Searching crystals of space group Pmmm that contain nitrogen for a wanted longitudinal speed of sound

Which of 11 crystals of space group Pmmm that contain nitrogen has a longitudinal speed of sound of 8.3 km/s, within 0.1 km/s? We calculate the longitudinal speed of sound for one candidate at a time with PBEsol in VASP. Earlier calculations provide the volume per atom of every candidate. We collect them in the following table.

\begin{tabular}{lr}
\hline
candidate & volume per atom (Å³) \\
\hline
YScInN3 & 12.741 \\
Sc3GaN4 & 10.811 \\
Y2InN3 & 13.796 \\
YSc2AlN4 & 11.335 \\
Li5MoAsPN & 12.752 \\
YSc2InN4 & 12.374 \\
YSc2GaN4 & 11.600 \\
Zr2CN & 12.303 \\
Sc3AlN4 & 10.553 \\
Sc3InN4 & 11.553 \\
Sc2AlInN4 & 10.889 \\
\hline
\end{tabular}

Within crystals of space group Pmmm that contain nitrogen, earlier results show the volumes per atom and longitudinal speeds of sound mostly moving in opposite directions, with a larger volume per atom usually meaning a lower longitudinal speed of sound. This is what guides our choice. Sc3AlN4 goes first, with a longitudinal speed of sound of 10.1 km/s. The result is above the target, so we pick a crystal with a larger volume per atom. Zr2CN, at 12.303 Å³, gives 8.3 km/s. This crystal meets the target of 8.3 km/s within the tolerance, which ends the search after two runs.